Calculations (PBEsol, VASP) are used to find at which pressure the minimum optical phonon frequency of Zn3CdTe3Se (P3m1) equals 18 cm⁻¹, to within 1 cm⁻¹. Runs are possible only at the following settings: 0, 1.5, 3 and 4.5 GPa.

Run 1, at 0 GPa: 27 cm⁻¹.

With the first value too high and the first setting already at the edge of the range, all remaining candidates lie on one side. The run at 1.5 GPa followed, giving 26 cm⁻¹.

The last step went the right way but not far enough, so 3 GPa is tried next. It gives 23 cm⁻¹.

A straight line through the last two runs reaches the target at about 5.5 GPa. The nearest available setting, 4.5 GPa, gives 18 cm⁻¹.

This meets the target of 18 cm⁻¹ within the tolerance. No further runs were made.